Our question concerns HfO2 (P2_1/c): for which strain along [100] under uniaxial stress is its volume per atom equal to 11.989 Å³, within a tolerance of 0.020 Å³? We answer it by calculation, using GPAW 26.7.0 with PBE. The available settings are limited to -3, -1.5, 0, +1.5 and +3 %, and the answer must be sought among these.

To begin with, we try 0 %, and the result is 11.831 Å³. The value so far is too low. We know that stretching a crystal usually gives it more volume, so the next setting to try is +1.5 %. It gives 11.914 Å³. Assuming a straight line through the two most recent points, we expect the target at about +2.9 %. The run at +3 %, the nearest available setting, gives 11.994 Å³. Since this value is close enough to the target of 11.989 Å³, the search is complete. It took three runs.